# Finding the biaxial strain in the (110) plane for a target band gap in YInF6 (P4/mmm)

This search concerns YInF6 (P4/mmm) and its band gap. The target is 5.41 eV, with a tolerance of 0.01 eV. The setting to vary is the biaxial strain in the (110) plane, and the runs use r2SCAN+SOC in the unnamed plane-wave code. The only settings that can be computed are -1.5, -0.75, 0, +0.75 and +1.5 %.

At 0 %, the first run gives 5.36 eV.

This is too low. With one run, the right direction is unknown. The second run uses −0.75 %. Its result is 5.41 eV.

That meets the target of 5.41 eV. No further runs are needed.